We look for the biaxial strain in the (001) plane that brings the mean nearest-neighbour distance of NiIrSiGe (Pm) to 2.3387 Å, allowing a deviation of 0.0005 Å. Each run uses PET-MAD-S 1.6 in UPET 0.3.1. Runs are possible at -2.25, -1.5, -0.75 and 0 % and at no other setting.

At 0 %, the first calculation gives 2.3486 Å. The value so far is too high. Since stretching a crystal usually moves its atoms apart, the next setting to try is -1.5 %, which gives 2.3421 Å. A linear estimate based on the last two runs gives about -2.28 %. Running at the nearest setting, -2.25 %, yields 2.3387 Å. This meets the target of 2.3387 Å within the tolerance, and the search ends.